# Which biaxial strain in the (001) plane gives Sc3In2N5 (I4/mmm) the wanted volume per atom

The goal is the biaxial strain in the (001) plane that brings the volume per atom of Sc3In2N5 (I4/mmm) to 11.671 Å³, with a tolerance of 0.020 Å³. The runs use PBE in Quantum ESPRESSO. Our setup supports runs at -3, -2, -1 and 0 % only.

At 0 %, the first calculation yields 12.097 Å³. The current result is too high, and stretching a crystal usually gives it more volume. The next run therefore uses -1 % and yields 11.954 Å³.

A straight line through the last two runs reaches the target at about -3.0 %. The nearest available setting is -3 %, which gives 11.679 Å³. The result matches the target of 11.671 Å³ within the tolerance, and the search stops after three runs.

The table below lists all runs described above in the order in which they were made.

<table>
<tr><th>strain (%)</th><th>volume per atom (Å³)</th></tr>
<tr><td>0</td><td>12.097</td></tr>
<tr><td>-1</td><td>11.954</td></tr>
<tr><td>-3</td><td>11.679</td></tr>
</table>